Among 11 crystals of space group Immm, a crystal with a formation energy of −0.451 eV/atom, within 0.100 eV/atom, is sought. Candidates are calculated one after another with PBEsol, using GPAW 26.7.0.

The following table gives, for each candidate, the mean nearest-neighbour distance taken from earlier calculations.

| candidate | mean nearest-neighbour distance (Å) |
|---|---|
| HfTa2C3 | 2.24 |
| Ti2Pt | 2.71 |
| Al3Si2 | 2.64 |
| Zr2HfTiO8 | 2.02 |
| LuTa2AlO8 | 1.96 |
| ScMn2S3 | 2.53 |
| ZnPb2S3 | 2.66 |
| Hf4TiB5 | 2.35 |
| NiCu2Rh2 | 2.48 |
| Sr3As2 | 3.08 |
| Si3GeO8 | 1.79 |

The choice of the next candidate is guided by earlier results for crystals of space group Immm, in which a larger mean nearest-neighbour distance is mostly accompanied by a higher formation energy.

The first calculation concerns Si3GeO8. Its formation energy comes out at −2.466 eV/atom.

This is below the target, so a crystal with a larger mean nearest-neighbour distance is taken next. The choice is Hf4TiB5, whose mean nearest-neighbour distance is 2.35 Å, and it gives −0.382 eV/atom.

With this result inside the tolerance, the search identifies this crystal as the one sought.